Which of 13 crystals that contain gallium has a band gap of 2.81 eV, within 0.07 eV? To find out, we run PBE calculations in the unnamed plane-wave code, one candidate per run. The table below lists the volume per atom of each candidate, known from earlier calculations.

| candidate | structure | volume per atom (Å³) |
|---|---|---|
| Ga2BiSb | R3m | 31.73 |
| ScGa3O6 | R32 | 10.54 |
| ZrTi3Al3Ga | Pm | 16.92 |
| AlGa4InAs6 | C222 | 24.56 |
| Y2Sc3GaN6 | C2/m | 12.37 |
| AlGa4P5 | Imm2 | 20.88 |
| ScAl2Ga2InN6 | Cm | 12.45 |
| Al2GaInSb4 | P-4m2 | 31.58 |
| GaInAsN | Cm | 19.43 |
| ScGaInN3 | I4mm | 12.07 |
| GaInO3 | C2/m | 12.84 |
| Ga2In2Sb3P | R3m | 30.78 |
| Ga3AsP2 | P3m1 | 21.77 |

We can lean on earlier results here. For crystals that contain gallium, a larger volume per atom mostly comes with a smaller band gap.

Our first calculation is for ZrTi3Al3Ga, which comes to 0.00 eV. The result lies below the target. The next candidate therefore has a smaller volume per atom, namely ScGa3O6 at 10.54 Å³, and gives 2.83 eV. Here we have it: this crystal is the one we wanted.